### Searching films that contain nitrogen for a given work function

Which of 11 films that contain nitrogen has a work function of 4.0 eV, within 0.1 eV? The work function was calculated for one candidate at a time with PBEsol in the unnamed code. Values of the mean nearest-neighbour distance from earlier calculations are available for all candidates and are shown in the table.

```
candidate         crystal structure                     film  mean nearest-neighbour distance (Å)
VMoN2(11-20)                  P-6m2                    5.6 Å                               1.9871
Th3Ti2N5(001)                     –  13 Å, Ti at the surface                               2.1885
Hf2TiN3(100)                 P2_1/m                    5.4 Å                               2.0080
Ta2CN(110)                   Cmc2_1                   12.4 Å                               2.1622
Th3Zr2N5(001)                     –  13 Å, Zr at the surface                               2.3088
Hf2Ti2C3N(11-20)               R-3m                    7.9 Å                               2.1175
ThN(001)                  rock salt                   10.2 Å                               2.4311
Th3Sc2N5(001)                     –  13 Å, Sc at the surface                               2.2483
HfN(10-10)                NiAs type                   10.8 Å                               2.2114
HfTiNbN3(11-20)                P3m1                    4.6 Å                               2.0918
Hf2NbVN4(010)                    Cm                    6.2 Å                               2.0274
```

For films that contain nitrogen, earlier results indicate that the work function is mostly smaller where the mean nearest-neighbour distance is larger. The choice of candidates follows this tendency. For HfN(10-10), the first candidate, the calculated work function is 3.8 eV. As the result falls short of the target, the search moves to a smaller mean nearest-neighbour distance. The next candidate, Ta2CN(110) (2.1622 Å), yields 3.1 eV. Contrary to the rule of thumb, the result for Ta2CN(110) moved away from the target, so the mean nearest-neighbour distance is evidently not the only factor. The search continues. To raise the result, a candidate with a smaller mean nearest-neighbour distance is needed. Hf2TiN3(100), at 2.0080 Å, gives 4.0 eV. This is the crystal that was looked for, and the search concludes after three runs.